We seek the biaxial strain in the (0001) plane for which the mean nearest-neighbour distance of Zn5CdS6 (P3m1) equals 2.325 Å within 0.001 Å. The calculations are done with PBEsol using GPAW. Runs were possible only at the settings -1.5, 0, +1.5 and +3 %.

The starting point is +1.5 %. It gives 2.341 Å. The result so far is too high. It is known that stretching a crystal usually moves its atoms apart. The next run therefore uses -1.5 %. It gives 2.325 Å. This is close enough to the target value of 2.325 Å. The search therefore ends.